Finding a crystal with a chosen Fermi velocity among crystals that contain tungsten

Here 8 crystals that contain tungsten are checked one at a time for a Fermi velocity of 7.66 ×10⁵ m/s, to within 0.06 ×10⁵ m/s, using LDA+SOC in FLEUR MaX-R8.1. All structures had been relaxed with PBEsol before these calculations. The table below gives the mean atomic mass of each candidate, which is known beforehand.

| candidate | mean atomic mass (u) |
|---|---|
| NbW2 (I4/mmm) | 154 |
| W2Mo (I4/mmm) | 155 |
| TaW2 (CdI2 type) | 183 |
| TaW2 (I4/mmm) | 183 |
| W2Mo (CdI2 type) | 155 |
| TiW2 (CdI2 type) | 139 |
| VW2 (Fmmm) | 140 |
| NbW2 (CdI2 type) | 154 |

Earlier results for crystals that contain tungsten show that those with a higher mean atomic mass mostly have a higher Fermi velocity. We use this to choose the next candidate.

Candidate one is VW2, which gives 6.38 ×10⁵ m/s. That is too low, so next is a crystal with a higher mean atomic mass. This is W2Mo (I4/mmm), at 155 u, and it gives 7.08 ×10⁵ m/s. Since the result is too low, we turn to TaW2 (CdI2 type), which has a higher mean atomic mass (183 u). It gives 7.68 ×10⁵ m/s. That fits the target of 7.66 ×10⁵ m/s. The crystal is found after three runs.